The target is a volume per atom of 13.485 Å³ for Hf2CoNi3Si4 (C222), to within 0.020 Å³. The setting varied is biaxial strain in the (001) plane, and each run uses SevenNet-0 in SevenNet 0.13.0. Calculations are available only at the following settings: -1.5, -0.75, 0, +0.75 and +1.5 %.

The first run, at +0.75 %, gives 13.652 Å³. The value so far is too high. Since stretching a crystal usually gives it more volume, the next setting is 0 %, on the side this points to. It gives 13.564 Å³. The last two runs, joined by a straight line, point to roughly -0.67 %. -0.75 % is the closest setting available and yields 13.485 Å³. Here the result is close enough to 13.485 Å³ to fall within the tolerance, which ends the search.

Listed in order of execution, the runs are as follows.

| strain (%) | volume per atom (Å³) |
|---|---|
| 0.75 | 13.652 |
| 0 | 13.564 |
| -0.75 | 13.485 |